The question was what share of P replaced by N brings the lattice parameter b of AlGa5As3P3 (Pm) to 3.566 Å, give or take 0.020 Å. I searched for the answer with PBEsol in the unnamed plane-wave code. Any run I do has to be at one of 0, 33.3, 66.7 and 100 %, as no other settings are possible.

I started at 66.7 % and got 3.713 Å. Since the value was too high and one run says nothing about the direction, I checked 33.3 % too and found 3.827 Å. That moved away from the target. I switched to 100 %, on the other side, and got 3.561 Å. This is close enough to 3.566 Å, and the search ended with that run. From an interpolation between the runs, I'd put the point of exactly 3.566 Å at roughly 98.9 %.